This part looks for the biaxial strain in the (0001) plane that gives RuMo (WC type) a density of 11.00 g/cm³, within 0.02 g/cm³. All runs use MACE-MPA-0 in MACE. The settings we can compute are limited to -3.6, -2.4, -1.2 and 0 %.

The first run, at -2.4 %, gives 11.27 g/cm³. With the value too high at this point, the physics helps: stretching a crystal usually lowers its density. Following that, the next setting is 0 %, which gave 10.99 g/cm³. That is within the tolerance, so the search stops here.